**Data on In2SbI (P6_3mc): biaxial strain in the (0001) plane and the resulting mean nearest-neighbour distance**

Runs with PET-OMat-S+D3(BJ) in UPET are used to find the biaxial strain in the (0001) plane at which In2SbI (P6_3mc) has a mean nearest-neighbour distance of 2.9461 Å, to within 0.0020 Å. Calculations are available only at the following settings: -1, 0, +1 and +2 %.

The first run, at +1 %, gives 2.9339 Å. Because stretching a crystal usually moves its atoms apart, a value that is too low points the search towards +2 %, where the result is 2.9459 Å. At +2 %, with 2.9459 Å, the target of 2.9461 Å is met after two runs.